**Adjusting biaxial strain in the (100) plane to reach a target band gap for SiO2 (rutile)**

Goal: a band gap of 6.26 eV for SiO2 (rutile), within 0.02 eV, by adjusting the biaxial strain in the (100) plane. All runs use r2SCAN in the unnamed code. The available settings are -1, -0.5, 0, +0.5 and +1 %. I cannot run the calculation at any other value.

My first run is at 0 % and gives 6.51 eV. This is too high. To learn which way to move, I run a second point at -0.5 %, which gives 6.64 eV. From the last two runs, a linear estimate gives roughly +0.96 %. I use +1 %, as close as the settings allow, and get 6.27 eV. The search is complete after three runs, as the result falls within the tolerance.